For C (diamond), the shear strain between [110] and [001] is sought at which the minimum direct gap equals 6.776 eV within 0.050 eV. The search uses PBEsol0 as implemented in VASP 6.6.1. Each structure had already been relaxed with PBEsol, and these calculations were performed on the resulting geometries. Only the settings 0, +1.8, +3.6 and +5.4 % are available for these runs.

The search begins at 0 %, where the value is 7.710 eV. Next is +3.6 %, which gives 7.083 eV. It was chosen because the first run, at an extreme of the range, gave a value above the target, so only one side of the range was left to search. On a linear estimate from the two most recent runs, the target lies near +5.4 %. A run at +5.4 %, the nearest available setting, gives 6.747 eV. This falls within tolerance, so the search is complete after three runs.